Screening of crystals that contain indium for a prescribed mean nearest-neighbour distance

Target: mean nearest-neighbour distance of 2.2461 Å, tolerance 0.0400 Å. Candidates: 12 crystals that contain indium. Method: rev-vdW-DF2. Program: CP2K. Calculations are made one candidate at a time.

Each candidate is listed with its mean atomic mass, which does not need to be calculated.

| candidate | mean atomic mass (u) |
|---|---|
| GaInN2 (R-3m) | 53.14 |
| GaInTeSe (R3m) | 97.78 |
| Al3In2Sb5 (Imm2) | 91.94 |
| InCuSnBi (P3m1) | 126.51 |
| InB3N4 (P-43m) | 25.41 |
| In2Ag (I4/mmm) | 112.50 |
| Ca2GaIn (Amm2) | 66.17 |
| InCu2Ag (P-6m2) | 87.45 |
| GaInSb2 (P-4m2) | 107.02 |
| LiIn2CuF8 (C2/m) | 37.68 |
| YAl2InN4 (P-42m) | 39.21 |
| Ga2InN3 (Imm2) | 49.38 |

Selection rule, valid for crystals that contain indium: a higher mean atomic mass mostly indicates a larger mean nearest-neighbour distance, according to earlier results.

Run 1, GaInTeSe: 2.6725 Å. Above target. Selecting a lower mean atomic mass: Ca2GaIn, mean atomic mass 66.17 u, result 3.0711 Å. The outcome for Ca2GaIn does not follow the rule of thumb, so mean atomic mass cannot be the only relevant quantity. The search continues with the remaining candidates. Since the value exceeds the target, the search moves to a lower mean atomic mass. InB3N4, at 25.41 u, gives 1.7202 Å. The two most recent results, on a straight line, reach the target at a mean atomic mass of approximately 41.28 u. Calculated next: YAl2InN4 (39.21 u), with 2.0095 Å. Assuming a linear relation between the last two points gives 50.50 u. The remaining candidate closest to this in mean atomic mass is Ga2InN3 (49.38 u). Its value is 2.0021 Å. For Ga2InN3, the deviation from the target increased, against the expected tendency. This shows that mean atomic mass is not the only factor. The search proceeds. To raise the result, GaInN2 is chosen, whose mean atomic mass is higher (53.14 u). Its value is 2.2313 Å. This crystal meets the criterion, which concludes the search.